## Screening films that contain selenium for a given ionisation energy

Which of 10 films that contain selenium has an ionisation energy of 5.83 eV, within 0.05 eV? The ionisation energy is calculated with r2SCAN in VASP, one candidate at a time.

Earlier calculations give the mean nearest-neighbour distance of each candidate. The table lists these values.

```json
[
  {"candidate": "SnPb2Se3(100)", "crystal structure": "I4/mmm", "film": "8.6 Å", "mean nearest-neighbour distance (Å)": 2.85},
  {"candidate": "ZnCd2Te2Se(010)", "crystal structure": "Imm2", "film": "8.8 Å", "mean nearest-neighbour distance (Å)": 2.63},
  {"candidate": "Li2Se(111)", "crystal structure": "antifluorite", "film": "6.9 Å", "mean nearest-neighbour distance (Å)": 2.55},
  {"candidate": "ZnSe(10-10)", "crystal structure": "P6_3mc", "film": "10.3 Å", "mean nearest-neighbour distance (Å)": 2.39},
  {"candidate": "Cd2SeS(100)", "crystal structure": "Pmn2_1", "film": "6.3 Å", "mean nearest-neighbour distance (Å)": 2.52},
  {"candidate": "Mg2SeS(110)", "crystal structure": "P4/mmm", "film": "10.6 Å", "mean nearest-neighbour distance (Å)": 2.59},
  {"candidate": "Zn3SeS2(11-20)", "crystal structure": "P3m1", "film": "5.8 Å", "mean nearest-neighbour distance (Å)": 2.30},
  {"candidate": "Na4SeS(101)", "crystal structure": "P4/mmm", "film": "15.3 Å", "mean nearest-neighbour distance (Å)": 2.84},
  {"candidate": "InCuSe2(110)", "crystal structure": "I-42d", "film": "6.1 Å", "mean nearest-neighbour distance (Å)": 2.41},
  {"candidate": "CsYHgSe3(110)", "crystal structure": "Cmcm", "film": "4.1 Å", "mean nearest-neighbour distance (Å)": 2.75}
]
```

Earlier results for films that contain selenium show that those with a larger mean nearest-neighbour distance mostly have a lower ionisation energy. This guides the choice of candidate. For InCuSe2(110), the first candidate, the ionisation energy is 5.32 eV. This is too low. So a crystal with a smaller mean nearest-neighbour distance is next: Zn3SeS2(11-20), with a mean nearest-neighbour distance of 2.30 Å. It gives 6.14 eV. From the last two results, a linear estimate gives a mean nearest-neighbour distance of about 2.34 Å. Among the remaining crystals, ZnSe(10-10) is nearest, at 2.39 Å. The calculation gives 5.81 eV. This is the crystal that was looked for. The search took three runs.